The aim is to identify, among 12 crystals that contain germanium, a crystal with a minimum direct gap within 0.100 eV of 0.616 eV. The minimum direct gap is obtained with r2SCAN in VASP for a single candidate at a time. Previous calculations have established the mean nearest-neighbour distance of all candidates. The values are collected in the table that follows.

```
candidate   structure  mean nearest-neighbour distance (Å)
Si9Ge7           P3m1                               2.3896
GeC3O8             C2                               1.4046
HfTiGe2O8        C2/m                               1.9217
ZrTiGe2O6        I4mm                               1.9506
Si5Ge7N16          P1                               1.7559
Ge2Bi2O7        Fd-3m                               2.0098
GeSnSeS3           P1                               2.2786
Ge3Sn2Se4S         Cm                               2.5866
MgGeP2          I-42d                               2.3823
Ge5Te3SeS          Cm                               2.6498
HfGeTe4        Cmc2_1                               2.7362
Mg2GeSnP4         I-4                               2.4087
```

The selection is guided by a trend found earlier for crystals that contain germanium: those with a larger mean nearest-neighbour distance tend to have a smaller minimum direct gap.

The first candidate is Mg2GeSnP4, for which the minimum direct gap comes out as 1.902 eV.

Since the value is too high, HfGeTe4 is calculated next, its mean nearest-neighbour distance (2.7362 Å) being larger. The result is 0.701 eV.

This value agrees with the target of 0.616 eV within the tolerance, so this crystal is the one sought.